Among 15 crystals of space group P3m1 that contain sulfur, the one sought has a band gap of 1.983 eV, allowing 0.090 eV. Its band gap is obtained candidate by candidate with r2SCAN in VASP. All structures were first relaxed with PBEsol.

The mean atomic mass of each candidate is already known:

```
candidate      mean atomic mass (u)
Zn3Te2S                        80.6
YAuS2                          87.5
Mg2HgSeS2                      65.4
Cd3Te2S                       104.1
MgCd2SeS2                      65.4
Hg3Te2S                       148.2
Mg3Cd3SeS5                     54.1
HgPbSeS                       129.7
InBiS2                         97.0
Mg8Hg4TeSe4S7                  69.4
CdZnS2                         60.5
Zn2Cd4Se3S3                    76.1
Zn3CdS4                        54.6
ZrHfVS6                        57.0
Cd7HgTe2S6                     89.7
```

For crystals of space group P3m1 that contain sulfur, earlier results show that the band gap is mostly smaller where the mean atomic mass is higher. This rule guides which candidate comes next. Zn2Cd4Se3S3 comes first. Its band gap is 1.241 eV. Since the result falls short of the target, Mg3Cd3SeS5 follows, its mean atomic mass being lower at 54.1 u. The result is 2.226 eV. On a straight line through the previous two results, the target falls at a mean atomic mass of about 59.5 u. Next is CdZnS2 (60.5 u), giving 1.942 eV. This is the crystal the search was looking for, found after three runs.